# Finding the share of F replaced by H that gives NaF (rock salt) the wanted Young's modulus

For NaF (rock salt), we search for the share of F replaced by H that gives a Young's modulus of 47.03 GPa within 2.00 GPa, calculating each setting with PBEsol in Quantum ESPRESSO 7.5. Keep in mind that calculations are available only at 0, 25, 50, 75 and 100 %, so the answer has to be one of these settings.

The first run, at 50 %, gives 61.71 GPa.

Too high. To learn which direction helps, we make a second run at 0 % and obtain 79.35 GPa.

From the last two runs, a linear estimate gives roughly 92 %. The closest available choice is 100 %, where we find 48.04 GPa.

This meets the target of 47.03 GPa within the tolerance, so no further runs are needed.

All runs discussed so far are collected below in the order in which they were made.

```
share replaced (%)  Young's modulus (GPa)
50                                  61.71
0                                   79.35
100                                 48.04
```